At which share of Ta replaced by Fe does the density of Ta (bcc) come to 11.5 g/cm³, within 0.4 g/cm³? Calculations with PET-OMat-S, run in UPET 0.3.1, are used to answer this. Runs can be performed at the following settings only: 0, 25, 50, 75 and 100 %.

The first run is made at 50 %. Result: 13.7 g/cm³.

The value is too high, and the direction to go is not yet clear. A second run at 0 % gives 16.5 g/cm³.

A straight line through the two latest results meets the target at about 89 %. The setting 100 % is taken as nearest and gives 8.1 g/cm³.

The results at 50 % and 100 % bracket the target. At 75 %, in between, 11.2 g/cm³ is obtained.

With this, the target of 11.5 g/cm³ is matched within the tolerance. The search ends here.

Exactly 11.5 g/cm³ would be expected at about 72.0 %, interpolating between runs.